Finding the biaxial strain in the (110) plane that gives ZrO2 (P4_2/nmc) a chosen volume per atom

The biaxial strain in the (110) plane is adjusted until the volume per atom of ZrO2 (P4_2/nmc) lies within 0.03 Å³ of 10.88 Å³. Each run uses PBE as implemented in VASP 6.6.1. The available runs cover the settings -3.6, -2.4, -1.2 and 0 %. No other setting can be run.

The search begins at 0 %, which gives 11.55 Å³. The last result was too high. The correction follows from the fact that stretching a crystal usually gives it more volume. The next run was made at −2.4 %. This gave 11.11 Å³.

Drawing a straight line through the last two points places the target near −3.7 %. At −3.6 %, the nearest setting, the result is 10.89 Å³. The target was 10.88 Å³, and this result lies within the tolerance. The search therefore ends.

The runs described above are summarised below in chronological order.

| strain (%) | volume per atom (Å³) |
|---|---|
| 0 | 11.55 |
| −2.4 | 11.11 |
| −3.6 | 10.89 |